Calculations with CHGNet 0.3.0 in the chgnet package are made for one candidate at a time to find which of 10 crystals of space group P4/mmm that contain oxygen has an elastic constant C13 of 41.2 GPa to within 3.0 GPa.

The volume per atom of each candidate is known from earlier calculations and is listed below.

```json
[
  {"candidate": "BaHfSO2", "volume per atom (Å³)": 18.4},
  {"candidate": "Sr2HfMnO6", "volume per atom (Å³)": 13.0},
  {"candidate": "PbSbNO2", "volume per atom (Å³)": 13.8},
  {"candidate": "Re2MoO9", "volume per atom (Å³)": 13.8},
  {"candidate": "LaHf2CuO6", "volume per atom (Å³)": 13.7},
  {"candidate": "La3Al2FeO9", "volume per atom (Å³)": 11.5},
  {"candidate": "Ba2BiSbO6", "volume per atom (Å³)": 16.7},
  {"candidate": "Sr2ZrMnO6", "volume per atom (Å³)": 13.3},
  {"candidate": "Sr2TiMnO6", "volume per atom (Å³)": 12.0},
  {"candidate": "MoTe2O9", "volume per atom (Å³)": 14.2}
]
```

Earlier results for crystals of space group P4/mmm that contain oxygen show that those with a larger volume per atom mostly have a lower elastic constant C13. This guides the choice of candidates.

PbSbNO2 is calculated first and gives 115.1 GPa.

The value exceeds the target. Next is BaHfSO2, which has a larger volume per atom (18.4 Å³). Result: 38.8 GPa.

The value agrees with 41.2 GPa within tolerance, which identifies this crystal as the one being searched for.